At which strain along [100] under uniaxial stress does the density of MnCrB8 (C2/m) reach 4.380 g/cm³, within 0.004 g/cm³? Calculations with PBE in VASP answer this. Values are available at -1.2, 0, +1.2 and +2.4 %. Other settings have no entries.

We start at +1.2 %. This gives 4.323 g/cm³. The value so far is too low. Since stretching a crystal usually lowers its density, the next run uses -1.2 %. It gives 4.382 g/cm³. That is within the tolerance. In total the search took two runs.